It is to be found which of 11 crystals that contain cobalt reaches a maximum atomic spin moment of 1.947 μB to within 0.040 μB. For this, r2SCAN calculations in the unnamed code are run on one candidate at a time. Prior to these calculations, all structures were relaxed with LDA.

Values of density of states near the Fermi level from earlier calculations are given below for each candidate.

```
candidate   structure  DOS within 0.2 eV of the Fermi level (states/eV per atom)
Co4Ni3Cu         Pmmm                                                        0.7
Mn2CoRu          Pmmm                                                        0.9
Co2Ni2Pd         I4mm                                                        0.8
Co5NiPd2         P3m1                                                        0.8
CoNiPt2Si2       R-3m                                                        0.3
Fe3CoB2          Fmm2                                                        0.6
MnCoNi3Pt3      P-4m2                                                        1.2
CoNiCu2          P4mm                                                        0.6
CoPt             R-3m                                                        0.8
Mn2FeCo          Pmmm                                                        0.5
CoNiC2         P4/mmm                                                        0.5
```

Earlier results for crystals that contain cobalt show that those with a higher density of states near the Fermi level mostly have a larger maximum atomic spin moment. This trend is used to guide the choice of candidates. A first calculation was made for CoPt, giving 2.063 μB. The last result lies above the target, which points to a crystal with a lower density of states near the Fermi level. Fe3CoB2, at 0.6 states/eV per atom, produces 2.340 μB. With Fe3CoB2, the result moved in the wrong direction, contrary to the rule of thumb. The density of states near the Fermi level alone is evidently not decisive, and the search was carried on. Since the result was too high, Mn2FeCo was chosen next for its lower density of states near the Fermi level of 0.5 states/eV per atom. A value of 2.832 μB was obtained. The result for Mn2FeCo moved away from the target, against the rule of thumb, so the density of states near the Fermi level is evidently not all that counts. The search was continued. Since the result was too high, CoNiPt2Si2 was chosen next for its lower density of states near the Fermi level of 0.3 states/eV per atom. A value of 1.929 μB was obtained. The search was completed after four runs: CoNiPt2Si2 gives 1.929 μB, within the tolerance.